### Searching point defects in crystals that contain selenium for a wanted change in volume per atom

Which of 15 point defects in crystals that contain selenium has a change in volume per atom of 4.121 %, within 0.200 %? We calculate the change in volume per atom for one candidate at a time with PBEsol in the unnamed code. Before starting, we gather the distances to the site's neighbours of the candidates from earlier calculations, as shown in the table below.

| candidate | crystal structure | defect | mean distance to neighbours (Å) |
|---|---|---|---|
| ZnHg3Se2S2 | Pmm2 | I-doped, cell of 32 atoms | 3.02 |
| PdSe2 | Pa-3 | S-doped, cell of 24 atoms | 2.45 |
| Ti5Se4 | I4/m | Sn-doped, cell of 27 atoms | 2.82 |
| ThGeSe | I4/mmm | Ga-doped, cell of 30 atoms | 2.96 |
| Zn3CdSe4 | P-43m | Sb-doped, cell of 32 atoms | 2.78 |
| Bi2SeO2 | I4/mmm | Cr-doped, cell of 25 atoms | 1.91 |
| Cd5Se2S3 | R3m | 12.5% Sb | 2.73 |
| Zn5Te4Se | R3m | Hg-doped, cell of 40 atoms | 2.76 |
| BeCu2GeSe4 | I-42m | Sb-doped, cell of 32 atoms | 2.50 |
| PtTeSe | Cm | Sb-doped, cell of 27 atoms | 2.67 |
| CaPd5Se | P4/mmm | Zn-doped, cell of 28 atoms | 2.78 |
| CdAg2SnSe2S2 | Fmm2 | Br-doped, cell of 32 atoms | 2.86 |
| Mg4CdTe4Se | R-3m | 25% Sb | 3.08 |
| InAg2BSe4 | I-4 | Ti-doped, cell of 32 atoms | 2.45 |
| Mg2Cd3Se5 | I-4m2 | As-doped, cell of 50 atoms | 2.57 |

Among point defects in crystals that contain selenium, a larger distance to the site's neighbours has mostly gone together with a larger change in volume per atom in earlier results. This helps us decide which candidate to try.

Sb-doped Zn3CdSe4 goes first, with a change in volume per atom of 2.606 %. The result is below the target, so we pick a crystal with a larger distance to the site's neighbours. I-doped ZnHg3Se2S2, at 3.02 Å, gives 3.192 %. To bring the result up, we choose Mg4CdTe4Se with 25% Sb, whose distance to the site's neighbours is larger at 3.08 Å. The calculation gives 4.231 %. This is the crystal we were looking for, and the search ends here.